Exercise: find the number of layers for which the minimum direct gap of PbSe (Cmcm) equals 0.85 eV to within 0.02 eV. We use LDA, as implemented in PySCF. The crystal structures were relaxed beforehand with rev-vdW-DF2. The allowed settings are 1, 2, 3 and 4 layers, and no others.

We begin at 4 layers. The result is 0.79 eV. A first result below the target at the outermost setting leaves only one direction open. The search therefore turns to 2 layers and finds 0.96 eV. The target lies between the results at 2 layers and 4 layers. So we try 3 layers, which lies between them. It gives 0.86 eV. That is close enough to 0.85 eV. No further run is needed.